I looked for the strain along [0001] under uniaxial stress at which the density of Pt (hcp) hits 21.458 g/cm³ (tolerance 0.010 g/cm³), using PBEsol in VASP 6.6.1. Runs are only available at -1.5, -0.75, 0, +0.75 and +1.5 %.

The first run, at 0 %, gives 21.434 g/cm³. Since stretching a crystal usually lowers its density and the value so far is too low, -0.75 % is the next setting to try. It gives 21.503 g/cm³. So the search ends without a match. Between neighbouring settings -0.75 % and 0 % the result passes 21.458 g/cm³, but neither is close enough. Best is 0 %, giving 21.434 g/cm³. Interpolating linearly, 21.458 g/cm³ would be reached at about -0.26 %.